The question is at which biaxial strain in the (0001) plane the mean nearest-neighbour distance of GaBP2 (R3m) reaches 2.0695 Å, within 0.0010 Å. Calculations with PET-OMat-S in UPET answer it. Calculations are available only at -1.6, -0.8, 0, +0.8 and +1.6 %, so the answer must be chosen from these settings.

At 0 %, the starting point, the result is 2.0808 Å. It is known that stretching a crystal usually moves its atoms apart. The present value is too high, so the search moves to -0.8 % and obtains 2.0752 Å. From a linear estimate based on the last two runs, the target should lie near -1.61 %. The run at -1.6 %, the nearest available setting, gives 2.0698 Å. This agrees with the target of 2.0695 Å within the tolerance, so the search ends after three runs.

The table below lists all runs described above, in the order in which they were performed.

| strain (%) | mean nearest-neighbour distance (Å) |
|---|---|
| 0 | 2.0808 |
| -0.8 | 2.0752 |
| -1.6 | 2.0698 |